Our aim is a mean nearest-neighbour distance of 2.168 Å for HfTa2V2C5 (Immm), within 0.002 Å. The setting to vary is the biaxial strain in the (010) plane, and each run is a PET-OMat-S calculation in UPET 0.3.1. Runs can be done at -1.6, -0.8, 0, +0.8 and +1.6 %, but not at any setting in between or beyond.

The first run, at -1.6 %, gives 2.127 Å. So far the value is too low. Since stretching a crystal usually moves its atoms apart, the next setting to try is 0 %, which gives 2.150 Å. From a straight line through the two latest results, the target should be reached at about +1.25 %. Running at +1.6 %, the nearest option, gives 2.167 Å. That meets the target of 2.168 Å. The search is complete after three runs.